# Biaxial strain in the (0001) plane needed to reach a target band gap in MnGeO3 (R-3)

For MnGeO3 (R-3), the question is which biaxial strain in the (0001) plane gives a band gap of 2.07 eV, within 0.01 eV. Calculations with r2SCAN, run in VASP, are used to answer it. The data set covers the settings -1.5, -1, -0.5 and 0 % and no others.

A first calculation at 0 % yields 2.01 eV. Run one used an extreme setting and fell short of the target. With only one direction left to try, -0.5 % came next and gave 2.07 eV. This is within the tolerance, so the search ends here.